There are 12 crystals with the zinc-blende structure to choose from. The target is a maximum zone-centre phonon frequency without LO shift of 350 cm⁻¹, with a tolerance of 20 cm⁻¹. The candidates are calculated one after another with PET-OMat-S in UPET. For each candidate, the bulk modulus is already known from earlier work. The table shows these values.

```json
[
  {"candidate": "CoN", "bulk modulus (GPa)": 240.47},
  {"candidate": "GaBi", "bulk modulus (GPa)": 35.68},
  {"candidate": "SiSn", "bulk modulus (GPa)": 52.37},
  {"candidate": "CuI", "bulk modulus (GPa)": 40.58},
  {"candidate": "GaN", "bulk modulus (GPa)": 165.53},
  {"candidate": "InP", "bulk modulus (GPa)": 58.15},
  {"candidate": "GaSb", "bulk modulus (GPa)": 45.64},
  {"candidate": "GaAs", "bulk modulus (GPa)": 58.96},
  {"candidate": "BP", "bulk modulus (GPa)": 151.14},
  {"candidate": "NbC", "bulk modulus (GPa)": 193.90},
  {"candidate": "GePb", "bulk modulus (GPa)": 32.37},
  {"candidate": "GaP", "bulk modulus (GPa)": 75.05}
]
```

Among crystals with the zinc-blende structure, a higher bulk modulus mostly goes with a higher maximum zone-centre phonon frequency without LO shift. This is known from earlier results. It helps us choose the next candidate.

First, NbC is calculated. The result is 566 cm⁻¹.

Since the value is too high, the search moves to a lower bulk modulus. The next candidate is BP, with 151.14 GPa. It gives 798 cm⁻¹.

For BP, the value went further from the target. This does not fit the rule of thumb. The bulk modulus alone does not decide the result. I continued the search. Since the value is too high, the search moves to a lower bulk modulus. The next candidate is GePb, with 32.37 GPa. It gives 172 cm⁻¹.

I drew a straight line through the last two results. It meets the target at a bulk modulus of roughly 66.14 GPa. GaAs is nearest to this, with 58.96 GPa, and gives 252 cm⁻¹.

A linear estimate from the last two results gives a bulk modulus of about 91.53 GPa. The closest remaining candidate is GaP, at 75.05 GPa. Its result is 346 cm⁻¹.

This crystal meets the target. No further candidates need to be checked.